Using PET-OMAD-S in UPET 0.3.1, candidates from 12 crystals of space group Cm are calculated one after the other until one has a transverse speed of sound within 0.100 km/s of 2.745 km/s. For guidance, the table gives the known mean atomic mass of every candidate.

```
candidate   mean atomic mass (u)
GaB4P5                     26.78
YSc3AlN5                   32.08
Al4Sb2AsP                  57.17
In6AsP5                    76.56
In4Sb2AsP                 101.09
In4SbAsP2                  89.74
AlGaInAs3                  72.72
Si5Ge5Sn2                  61.75
AlIn4As3P2                 77.30
Ge11Sn3                    82.50
TaNb2W3C5                  88.94
Mg4TeS3                    40.12
```

Within crystals of space group Cm, earlier results mostly pair a higher mean atomic mass with a lower transverse speed of sound. The selection follows this. The search starts with In4Sb2AsP, whose transverse speed of sound comes out at 1.985 km/s. With the value too low, Ge11Sn3 comes next for its lower mean atomic mass of 82.50 u, and it gives 2.362 km/s. The two most recent results, joined by a straight line, point to a mean atomic mass of roughly 63.61 u. Si5Ge5Sn2, with 61.75 u, is the nearest remaining candidate, and its calculation gave 2.810 km/s. Found it. This crystal meets the tolerance after three runs.